At which share of Li replaced by Cu does the lattice parameter a of Li (fcc) reach 3.92 Å, within 0.04 Å? Calculations with PET-OMAD-S in UPET answer this. The available settings are limited to 0, 25, 75 and 100 %.

The search starts at 0 %, with a result of 4.32 Å. The result of the first run, made at an end of the range, is too high. Only settings on one side are left, and 75 % comes next, giving 3.57 Å. A straight line through the last two runs reaches the target at about 40 %. The nearest available setting, 25 %, gives 3.90 Å. This is within the tolerance. The search is complete after three runs.